# Search among crystals of space group P3m1 for a set density

Which of these 12 crystals of space group P3m1 has a density of 4.8 g/cm³, within 0.2 g/cm³? We calculate the density one candidate at a time, using PBEsol in GPAW.

The search starts from the known mean atomic mass of each crystal, listed here.

| candidate | mean atomic mass (u) |
|---|---|
| YInN2 | 57.9 |
| CaInAs | 76.6 |
| Re7W3 | 185.5 |
| Zn2CdTe3 | 104.3 |
| ZrSi3SnC3 | 41.3 |
| Co3NiSiGe | 56.0 |
| NiTeSe | 88.4 |
| TiAlMo | 56.9 |
| InNiAuSn | 122.3 |
| SiGe4Sn3 | 84.3 |
| Si3SnO8 | 27.6 |
| Ba3Te2Se | 124.4 |

Guide for the choice: among crystals of space group P3m1, a higher mean atomic mass has mostly come with a higher density in earlier results.

First candidate: Si3SnO8. Its density is 2.3 g/cm³.

The result is below target. We move to a higher mean atomic mass and pick Co3NiSiGe (56.0 u). Result: 8.6 g/cm³.

Linear estimate from the last two results: mean atomic mass near 38.9 u. Closest remaining candidate: ZrSi3SnC3, at 41.3 u. Result: 4.8 g/cm³.

This crystal fits the target 4.8 g/cm³. The search ends here, after three runs.